Which of 11 crystals that contain molybdenum has a density of 7.68 g/cm³, within 0.30 g/cm³, is examined here with PET-OMat-S in UPET, the density being calculated for one candidate at a time.

The mean atomic mass is already known for each candidate and is listed in the following table.

```
candidate         mean atomic mass (u)
HfTiMo2O8 (Pmmm)                 45.52
Ta5Mo3 (R32)                    149.07
TiMoN (Cmmm)                     52.61
TiMo3CN3 (P3m1)                  48.72
TaMo7N8 (P3m1)                   60.29
Mo2C (P-31m)                     67.97
WMo3 (C2/m)                     117.92
BaMoP2O8 (P-3m1)                 35.27
Mo3AsP2 (P-62c)                  70.79
Hg6Mo (Fm-3m)                   185.64
TaNbW2Mo4 (R-3m)                128.17
```

The choice of candidates was guided by earlier results for crystals that contain molybdenum, according to which those with a higher mean atomic mass mostly show a higher density.

The first candidate is BaMoP2O8, for which a density of 3.85 g/cm³ is obtained. To raise the result, a crystal with a higher mean atomic mass is selected: Mo3AsP2 (70.79 u). Its calculation yields 7.78 g/cm³. The target of 7.68 g/cm³ is reached within the tolerance, and the search was completed after two runs with this crystal.